Among 13 crystals that contain strontium, a crystal with a minimum direct gap of 3.02 eV, within 0.10 eV, was sought. Candidates were calculated one after another using r2SCAN in VASP. Values of formation energy for each candidate, taken from earlier calculations, were as follows.

| candidate | structure | formation energy (eV/atom) |
|---|---|---|
| Sr4P2O | I4/mmm | -1.7831 |
| SrSnB2O6 | R-3 | -2.6537 |
| Sr3Zr2HfO9 | P4/mmm | -3.6365 |
| SrC2 | I4/mmm | -0.2160 |
| BaSrZrPbO6 | F-43m | -2.7701 |
| Sr2TlAsI2 | P-6m2 | -1.3704 |
| BaSrTiO4 | I4mm | -3.3114 |
| Ba2SrHf3O9 | P4/mmm | -3.7425 |
| SrCaGaSbO6 | I-4 | -2.5063 |
| BaSrBi2O6 | Cm | -2.0183 |
| Sr3HfTi2O9 | P-3m1 | -3.5665 |
| Ba2SrCaLi4Bi4 | C2/m | -1.0146 |
| SrP2C | R-3m | -0.2038 |

Earlier results for crystals that contain strontium showed that those with a higher formation energy mostly had a smaller minimum direct gap. This guided the choice of candidates. For the first candidate, Sr3Zr2HfO9, the calculated minimum direct gap was 4.28 eV. Being too high, the value called for a crystal with a higher formation energy. SrCaGaSbO6, at -2.5063 eV/atom, was chosen and gave 2.56 eV. A straight line through the last two results put the target at a formation energy of about -2.8086 eV/atom. Of the remaining candidates, BaSrZrPbO6 came nearest, with -2.7701 eV/atom, and it gave 2.99 eV. This crystal was within the tolerance of the target, and the search ended after three runs.